We look for a crystal among 13 crystals that contain cadmium with a longitudinal speed of sound of 3.42 km/s. A result within 0.05 km/s counts. Each candidate is calculated on its own with r2SCAN in VASP 6.6.1.

For each candidate, the mean nearest-neighbour distance is already known from earlier calculations. The table shows these values.

```
candidate           mean nearest-neighbour distance (Å)
Cd4TeSe3 (Pmm2)                                    2.68
Cd4Te3S (Pmm2)                                     2.70
Cd3PbTe4 (P-43m)                                   2.89
Cd4TeSeS2 (Pm)                                     2.60
Cd2SiGeAs4 (I-4)                                   2.45
In2CdSnAs4 (I-42m)                                 2.63
InCdPS (R3m)                                       2.54
Cd2TeSe (Pmn2_1)                                   2.70
Cd2SeS (Pmn2_1)                                    2.57
Be2Cd3Se4S (I-4m2)                                 2.44
Cd2SeS (P-4m2)                                     2.58
In2CdSnAs3P (Cm)                                   2.58
Cd4SeS3 (Amm2)                                     2.56
```

The choice was guided by earlier results for crystals that contain cadmium. In that group, those with a larger mean nearest-neighbour distance mostly have a lower longitudinal speed of sound. For Be2Cd3Se4S, the first candidate, we get 4.33 km/s. This is too high. So we pick a crystal with a larger mean nearest-neighbour distance: In2CdSnAs4, with 2.63 Å. It gives 4.09 km/s. That value is too high. We move to a larger mean nearest-neighbour distance and take Cd4Te3S, whose mean nearest-neighbour distance is 2.70 Å. The result is 3.41 km/s. This is within the tolerance of the target. So this is the crystal we were looking for.